### Finding the pressure that gives K2Te (antifluorite) a chosen minimum direct gap

For K2Te (antifluorite), we need the pressure at which its minimum direct gap comes to 2.295 eV within 0.030 eV. We find it with LDA runs in ABINIT. The structures had been relaxed beforehand with r2SCAN. Only the settings 0, 1, 2 and 4 GPa are available for runs.

The first run, at 0 GPa, gives 1.989 eV. Because the first run already sat at one end of the range and came out too low, the search can only move to one side. With 1 GPa, the result is 2.149 eV. From a straight line through the two latest results, the target should lie near 1.9 GPa. The closest setting, 2 GPa, gives 2.284 eV. The target of 2.295 eV is thus met within the tolerance after three runs.